Sought here is a crystal among 14 crystals of space group C2/c with a minimum direct gap of 4.2 eV, within 0.3 eV. Values come from mBJ in VASP, one candidate at a time. Relaxation of the structures had been done with PBEsol ahead of these runs. For guidance, the known mean atomic mass of each candidate appears in the following table.

| candidate | mean atomic mass (u) |
|---|---|
| InCuW2O8 | 56.2 |
| Li2TiO3 | 18.3 |
| SiO2 | 20.0 |
| FeAs4 | 71.1 |
| YNbO4 | 41.0 |
| V2O5 | 26.0 |
| SbS2 | 62.0 |
| Ta2O5 | 63.1 |
| CdSe2O5 | 43.8 |
| SbSe2 | 93.2 |
| K2Sn2Se5 | 78.9 |
| Nb2O5 | 38.0 |
| RbLiF2 | 32.6 |
| ZnSe2O5 | 37.9 |

Among crystals of space group C2/c, earlier results show that a higher mean atomic mass mostly goes with a smaller minimum direct gap, and the choice follows this.

1. Starting with YNbO4 gives 4.6 eV.
2. Since the result exceeds the target, CdSe2O5 follows, with a higher mean atomic mass of 43.8 u, and yields 4.3 eV.

This is the crystal that was looked for. It meets 4.2 eV, and the search needed two runs.